To find the biaxial strain in the (0001) plane at which WMoN2 (P-6m2) has a strain normal to the plane of -1.33 % (within 0.10 %), I ran a series of BLYP calculations with Quantum ESPRESSO 7.5. We can run the calculation at -2, -1, +1 and +2 % and at no other setting.

At +1 %, the first result is -0.71 %. Because a crystal that is stretched in a plane usually gets thinner across it, a result that is too high points toward +2 %. Running that setting gives -1.36 %. The result is within the tolerance, which ends the search after two runs. If the value is to be -1.33 % exactly, interpolation between the runs gives about +1.95 %.